## Band gap of AlGaO3 (Cm) as a function of strain along [010] under uniaxial stress

Target: a band gap of 2.699 eV for AlGaO3 (Cm), within 0.004 eV. Setting varied: strain along [010] under uniaxial stress. Method: LDA in SIESTA. The structures used here were first relaxed with PBE. The tabulated values were then calculated on those fixed structures. For this question, the choice is limited to -1, 0, +1 and +2 %, since those are the only settings at which runs are possible.

The first run, at 0 %, gives 2.760 eV.

The value is above the target. With only one point we cannot tell the direction, so we try +2 %, which gives 2.702 eV.

This falls inside the tolerance, so no further runs are needed. In total the search took two runs.